**Selecting among crystals of space group P4/mmm by formation energy**

Which of 17 crystals of space group P4/mmm has a formation energy of −1.7109 eV/atom, within 0.1000 eV/atom? To answer this, the candidates are calculated one at a time with PBEsol in CP2K 2026.2.

The mean atomic mass is already known for all candidates. It is given in the table below.

| candidate | mean atomic mass (u) |
|---|---|
| NiWSi2 | 74.7 |
| NbCo2Ru | 78.0 |
| Ca6BiPCl6 | 49.5 |
| InSb | 118.3 |
| Ca2TiFeO6 | 28.0 |
| La2ScTiO6 | 46.7 |
| CoIrSi4 | 60.6 |
| TiCo2Ir | 89.5 |
| Ba2ZrTaO6 | 64.3 |
| TaMoCN | 75.7 |
| KHf2BiO6 | 70.1 |
| PbSb | 164.5 |
| Cs2YAgBr6 | 94.2 |
| Hf3TiN4 | 79.9 |
| Cs2SnPbI6 | 135.3 |
| TiAlPt2 | 116.3 |
| TiTaCN | 63.7 |

Earlier work on crystals of space group P4/mmm gives a rule. A higher mean atomic mass mostly means a higher formation energy. The search follows this rule.

The search begins with KHf2BiO6, which gives −2.7321 eV/atom. This is too low. So the next candidate should have a higher mean atomic mass. It is Cs2YAgBr6, with a mean atomic mass of 94.2 u. It gives −1.6974 eV/atom. So this crystal meets the target of −1.7109 eV/atom. The search stops.